## Finding the strain along [0001] under uniaxial stress that gives Mg3Zn2O5 (R-3m) the volume per atom we want

At what strain along [0001] under uniaxial stress does the volume per atom of Mg3Zn2O5 (R-3m) reach 9.574 Å³, to within 0.020 Å³? In this example we answer that question with PBEsol calculations in the unnamed code. You cannot pick any setting you like, though. A run can be carried out at -3, -1.5, 0, +1.5 and +3 % only.

At 0 %, the first run comes out at 9.493 Å³. So far the value is too low. Since stretching a crystal usually gives it more volume, the next setting to try is +1.5 %, which gives 9.575 Å³. This lies within the tolerance, so the search is finished after two runs.